# What biaxial strain in the (0001) plane gives Ta2Nb3C5 (R-3m) the in-plane stress we are after

The question was at which biaxial strain in the (0001) plane the in-plane stress of Ta2Nb3C5 (R-3m) reaches 2.3 GPa, to within 0.5 GPa. I've tried to answer it with PET-OMat-S calculations in UPET 0.3.1. We can run at -1, -0.5, +0.5 and +1 %, but not at anything in between or beyond those.

At +1 %, the starting point, the result was 4.8 GPa. Because more stretching needs more tensile stress, a value that is too high tells you which side of the range to search. I therefore went to -0.5 % and got -2.5 GPa. Fitting a straight line to the last two runs points to about +0.49 %. The run at +0.5 %, as close to that as the settings allow, gave 2.4 GPa. That falls within the tolerance, so no further runs were needed.